Target: a density of 6.12 g/cm³ ± 0.01 g/cm³ for TiGa (P4/mmm). The setting varied is biaxial strain in the (001) plane, and each run is a SevenNet-0 calculation in SevenNet 0.13.0. The available settings are limited to 0, +0.8, +1.6 and +2.4 %.

Starting at +0.8 %, the value obtained is 6.17 g/cm³. The value so far is too high. Since stretching a crystal usually lowers its density, the next run used +2.4 %, which gave 6.09 g/cm³. A straight line through the last two runs reaches the target at about +1.80 %. The nearest available setting is +1.6 %, which gives 6.13 g/cm³. The value is accepted, being within the tolerance, and the search ends.